The target is a band gap of 3.355 eV, within 0.100 eV, among 14 crystals that contain oxygen. Calculations with PBEsol in the unnamed code were done for one candidate at a time.

The following table shows the formation energy of each candidate, which was obtained in earlier calculations.

| candidate | structure | formation energy (eV/atom) |
|---|---|---|
| Zr3GeO8 | I-42m | -3.083 |
| MgZnCd2O4 | Amm2 | -1.512 |
| WO3 | P4/ncc | -2.203 |
| LiOsPb2O6 | Fm-3m | -1.281 |
| MgWO4 | P2/c | -2.496 |
| Ba3HfTi2O9 | Cmmm | -3.282 |
| TiIrO4 | Cmmm | -1.940 |
| Li3W4O12 | Im-3m | -2.168 |
| AlIrO4 | I4_1md | -1.778 |
| LaNbO4 | C2/c | -3.209 |
| ZnCuSi2O6 | Cm | -1.851 |
| Ca5ZnO6 | Amm2 | -2.662 |
| Mg2NiO3 | Immm | -2.060 |
| ZrHfTi2O8 | Cm | -3.297 |

In earlier results for crystals that contain oxygen, the formation energy and the band gap mostly move in opposite directions, with a higher formation energy going with a smaller band gap, and this guided the choice.

The search started with TiIrO4, giving a band gap of 0.000 eV.

Since the result is too low, I moved to ZrHfTi2O8, whose formation energy is lower at -3.297 eV/atom, and this gives 3.373 eV.

This is close enough to 3.355 eV to meet the tolerance, so this crystal is the one that was wanted.